# Which of the crystals that contain tantalum has the wanted density of states near the Fermi level

This search looks among 12 crystals that contain tantalum for a density of states near the Fermi level of 0.59 states/eV per atom, within 0.04 states/eV per atom, calculating one candidate at a time with MS-PBEl in VASP. The crystal structures had been relaxed with r2SCAN before these calculations.

Each candidate's mean atomic mass is known beforehand and shown in the table below.

\begin{tabular}{lrr}
\hline
candidate & structure & mean atomic mass (u) \\
\hline
TaWMoN3 & R3 & 84 \\
TaSn2 & I4/mcm & 139 \\
TaWMo2N4 & Pmm2 & 77 \\
Ta5V & Cmmm & 159 \\
TaWMo2As4 & Pmm2 & 107 \\
TaWMo2P4 & Pmm2 & 85 \\
TaWMoAs3 & R3 & 114 \\
Ta6AlNi & Pm-3 & 146 \\
Ta5Mo & Cmmm & 167 \\
TaSi3C4 & P3m1 & 39 \\
Zr2TaGe2 & P4/mbm & 102 \\
TaWMoP3 & R3 & 92 \\
\hline
\end{tabular}

Earlier results for crystals that contain tantalum show that those with a higher mean atomic mass mostly have a higher density of states near the Fermi level, and this guides the choice.

Ta5V is the first candidate. Its density of states near the Fermi level is 1.44 states/eV per atom. Since the result is too high, TaWMo2N4 is chosen for its lower mean atomic mass (77 u). It gives 0.47 states/eV per atom. Drawing a straight line through the last two results points to a mean atomic mass of about 87 u. TaWMo2P4, with 85 u, is nearest among those left and gives 0.43 states/eV per atom. With TaWMo2P4, the result moved away from the target, against expectation from mean atomic mass. Other factors play a part, and the search goes on. Since the result is too low, Zr2TaGe2 is chosen for its higher mean atomic mass (102 u). It gives 0.42 states/eV per atom. Contrary to the rule of thumb, the value for Zr2TaGe2 is further from the target, so more than mean atomic mass matters. The search proceeds. TaWMoAs3 follows, as its mean atomic mass of 114 u is higher and the last result was too low. The result is 0.57 states/eV per atom. This matches the target of 0.59 states/eV per atom within the tolerance, and after five runs the crystal sought has been found.